The workflow calculates the volume per atom of 11 crystals of space group C2/m that contain sulfur, one at a time. It stops when a result lies within 0.40 Å³ of 21.86 Å³. The calculations use LDA in SIESTA.

The mean atomic mass of every candidate is already known and is listed below.

| candidate | mean atomic mass (u) |
|---|---|
| TiTaSe2S2 | 75 |
| Nb2PdS6 | 54 |
| Pb4TeSeS2 | 137 |
| HfSeS | 97 |
| BiSbTe2S | 124 |
| Ge4TeSeS2 | 70 |
| SbAsTe2S | 97 |
| Al2NiS4 | 34 |
| HfPtS4 | 84 |
| Sn4TeSeS2 | 93 |
| PdAs2S6 | 50 |

Among crystals of space group C2/m that contain sulfur, a higher mean atomic mass mostly goes with a larger volume per atom. The search uses this to choose the next candidate.

1. The first calculation is for Nb2PdS6. The volume per atom is 18.06 Å³.
2. The result lies below the target. The search moves to a higher mean atomic mass. The next candidate is HfPtS4, with 84 u. It yields 19.37 Å³.
3. This result is too low. The next candidate therefore has a higher mean atomic mass. It is HfSeS, with a mean atomic mass of 97 u. Its result is 22.01 Å³.

This is the crystal the search was looking for. It was found after three runs.